The question for Si5SnC6 (P3m1) is at which strain along [0001] under uniaxial stress its volume per atom reaches 11.846 Å³, within 0.020 Å³. We are answering it with GFN1-xTB calculations in tblite 0.8.0. Runs are only possible at 0, +1.5, +3 and +4.5 %.

The first run, at 0 %, gives 11.588 Å³. So far the result is too low. Since stretching a crystal usually gives it more volume, we moved to +3 % next, and that gave 11.834 Å³. With that inside the tolerance, we can stop. The search used two runs altogether.